This section determines the thickness of a film with (001) faces at which the band gap of CaC2 (I4/mmm) reaches 1.310 eV, within 0.040 eV. The question is answered by calculations with LDA in PySCF 2.15.1. Prior to these calculations, the structures were relaxed with r2SCAN. Calculations can be performed only at the following settings: 6.3, 9.5, 12.7 and 15.8 Å.

A first calculation is carried out at 6.3 Å and returns 1.996 eV. A result above the target at the outermost setting leaves only one direction open for the search. The calculation proceeds to 9.5 Å, which gives 1.495 eV. The last run approached the target but did not reach it. Continuing in the same direction, a calculation at 12.7 Å returns 1.440 eV. The direction of the last step was correct, but its size was insufficient, so a run at 15.8 Å, beyond the previous setting, follows. It gives 1.293 eV. The value falls within the accepted tolerance, which brings the search to an end after four runs.